The search covers 8 crystals that contain cadmium, looking for one with a minimum direct gap of 3.8 eV, within 0.1 eV. Each candidate is calculated separately with vdW-DF3-opt2 in Quantum ESPRESSO. Earlier calculations supply one number per candidate, the mean nearest-neighbour distance:

| candidate | structure | mean nearest-neighbour distance (Å) |
|---|---|---|
| CdTe | wurtzite | 2.84 |
| Mg4ZnCdO6 | P-3m1 | 2.14 |
| Zn2CdSe3 | Imm2 | 2.49 |
| Zn2CdS3 | Imm2 | 2.36 |
| CdAg2SiTe4 | I-42m | 2.64 |
| Li2CdSnS4 | I-42m | 2.42 |
| CdH6C2 | P2_1/c | 1.22 |
| Cd2SiO4 | I4/mmm | 1.93 |

Among crystals that contain cadmium, a larger mean nearest-neighbour distance has mostly gone with a smaller minimum direct gap in earlier results, and the search uses this to pick candidates.

First up is Cd2SiO4, which gives 1.9 eV. The value is below the target, so the next choice is CdH6C2, with a smaller mean nearest-neighbour distance of 1.22 Å, and it gives 3.8 eV. The value lies within the tolerance, which makes this crystal the answer to the search.